To find the crystal among 11 point defects in crystals that contain silicon whose defect formation energy is 4.363 eV, within 0.200 eV, the candidates were calculated one by one with the unnamed plane-wave code at the PBE level.

From earlier calculations, the outward shift of the neighbours is available for every candidate, as shown in the following table.

\begin{tabular}{lrrr}
\hline
candidate & crystal structure & defect & mean outward shift of neighbours (Å) \\
\hline
Ta3SiGe5 & C2 & Ta vacancy (next to 9 Ge and 1 Si), cell of 26 atoms & -0.06 \\
YScSi2O7 & C2 & Si vacancy, cell of 32 atoms & 0.32 \\
ZrHfSi2O8 & Pm & O vacancy (site 4 of 8), cell of 23 atoms & 0.09 \\
ScNbSi2 & Pmc2\_1 & Si vacancy (next to 3 Nb, 4 Sc and 2 Si), cell of 31 atoms & -0.03 \\
HfSi & Pnma & Si vacancy, cell of 31 atoms & -0.03 \\
TiCoSi & P-62m & Co-on-Si antisite (next to 6 Co and 3 Ti), cell of 27 atoms & -0.06 \\
TiSiC2 & R3m & Si vacancy (site 2 of 4), cell of 47 atoms & 1.29 \\
WMoSi4 & P2 & W vacancy (site 1 of 3), cell of 35 atoms & -0.08 \\
Si4SnC5 & I-4m2 & C vacancy (site 1 of 3), cell of 49 atoms & 0.00 \\
Ni2Si & antifluorite & Si vacancy, cell of 23 atoms & -0.06 \\
CoCuSi4 & R-3m & Cu vacancy, cell of 23 atoms & -0.11 \\
\hline
\end{tabular}

For point defects in crystals that contain silicon, earlier results indicate that a larger outward shift of the neighbours usually goes together with a higher defect formation energy. This helped in deciding which candidate to try.

The search begins with the Si vacancy in Ni2Si, for which the calculation gives 1.427 eV.

Since the result is too low, I chose a crystal with a larger outward shift of the neighbours next, namely the Si vacancy in YScSi2O7 (0.32 Å), and it gives 15.019 eV.

A linear estimate from the last two results places the target near an outward shift of the neighbours of 0.02 Å. Among the candidates left, the C vacancy in Si4SnC5 is closest at 0.00 Å, and its result is 4.453 eV.

As this falls within the allowed deviation from 4.363 eV, this crystal is the one that was sought, and the search stopped here.